This section describes a search among 13 crystals that contain fluorine for a band gap of 4.6 eV, allowing 0.2 eV. Candidates are calculated one at a time with HSE06@PBE in GPAW 26.7.0. These calculations start from structures relaxed with PBE, not with the method used for the properties themselves. The mean atomic mass of each candidate is already known and is listed in the table below.

| candidate | structure | mean atomic mass (u) |
|---|---|---|
| CsHgF3 | cubic perovskite | 78 |
| Na3LiF4 | Pm-3m | 19 |
| BaSrF4 | R-3m | 50 |
| Ba2ClOF | Cmme | 69 |
| Li6BrF5 | P2/m | 18 |
| Cd2ClOF | Cmme | 59 |
| BaCdF4 | P4/mmm | 54 |
| Li4ClF3 | Pm-3m | 15 |
| CaZnF4 | I4_1/a | 30 |
| LuYSe2F2 | R-3m | 77 |
| Rb2ClF | Pma2 | 56 |
| RbCaF3 | cubic perovskite | 37 |
| NaLiBi2F12 | R-3m | 42 |

Earlier results for crystals that contain fluorine show that those with a higher mean atomic mass mostly have a smaller band gap. We use this to guide the choice among the candidates.

For BaCdF4, the first candidate, the calculation yields 5.9 eV. Since the value is too high, we choose Ba2ClOF, which has a higher mean atomic mass of 69 u. The calculation yields 4.6 eV. This time the target is met. Ba2ClOF gives 4.6 eV, found after two runs.